**Searching among crystals of space group I-42m for a particular longitudinal speed of sound**

Using PET-OMat-S in UPET, I searched 10 crystals of space group I-42m for a longitudinal speed of sound of 3.384 km/s, within 0.200 km/s, one calculation at a time.

Before choosing, it helps to look at the mean nearest-neighbour distance of the candidates, which earlier calculations have already supplied. The table below gathers them.

```
candidate   mean nearest-neighbour distance (Å)
HfCo4Ge6                                  2.364
GaCu2AgSe4                                2.437
GaAgHg2S4                                 2.420
GaAgHg2Te4                                2.751
ScZn2CuSe4                                2.478
GaAgHg2Se4                                2.554
Mg3BeO4                                   1.815
ZnGa2SnN4                                 2.006
B4AsP3                                    1.981
LiGa2CuTe4                                2.628
```

To pick the next candidate, I leaned on a pattern seen in earlier results for crystals of space group I-42m: where the mean nearest-neighbour distance is larger, the longitudinal speed of sound is mostly lower.

First up is B4AsP3, with a longitudinal speed of sound of 9.592 km/s. The result is above the target, so I picked GaAgHg2Te4, whose mean nearest-neighbour distance is larger at 2.751 Å. It gives 2.889 km/s. The linear estimate from the last two results is a mean nearest-neighbour distance of about 2.694 Å. LiGa2CuTe4, with 2.628 Å, is nearest among those left and gives 3.464 km/s. This is the crystal I was looking for, and the search ends after three runs.